Among 13 films with (11-20) faces that contain arsenic, one is sought whose ionisation energy lies within 0.040 eV of 5.205 eV. Each candidate is calculated in turn with PBE+D3 in CP2K 2026.2. The structures used here come from an earlier relaxation carried out with PBE.

Values of band gap from earlier calculations are given for all candidates in the table below.

| candidate | crystal structure | film | band gap (eV) |
|---|---|---|---|
| Ga4SbAsP2(11-20) | R3m | 6.1 Å | 0.31 |
| LiGaAsI(11-20) | R3m | 10.4 Å | 1.04 |
| GaInAs2(11-20) | R3m | 4.2 Å | 1.53 |
| Ga2In2AsP3(11-20) | R3m | 4.1 Å | 1.87 |
| CaCd2As2(11-20) | P-3m1 | 4.5 Å | 1.08 |
| ZnSiAsP(11-20) | R3m | 3.9 Å | 0.50 |
| Al5As4P(11-20) | R3m | 8.0 Å | 1.23 |
| CaZn2As2(11-20) | P-3m1 | 8.4 Å | 0.90 |
| Al3Ga2As2P3(11-20) | R3m | 7.9 Å | 1.28 |
| GaInAsN(11-20) | R3m | 5.6 Å | 0.17 |
| Al4AsP3(11-20) | R3m | 3.9 Å | 2.24 |
| Ga5SbAs2P2(11-20) | R3m | 6.1 Å | 0.37 |
| Ga2AsP(11-20) | R3m | 4.0 Å | 1.78 |

The choice is guided by earlier results for films with (11-20) faces that contain arsenic: in most of them, a larger band gap is accompanied by a higher ionisation energy.

1. CaZn2As2(11-20) is calculated first, giving an ionisation energy of 4.226 eV.
2. Too low. Moving to a larger band gap, the search takes Al4AsP3(11-20), whose band gap is 2.24 eV, and obtains 6.162 eV.
3. On a linear estimate the target corresponds to a band gap of about 1.58 eV. Among those left, GaInAs2(11-20) lies closest with 1.53 eV. Its result is 5.220 eV.

This is the crystal that was sought, and the search ends.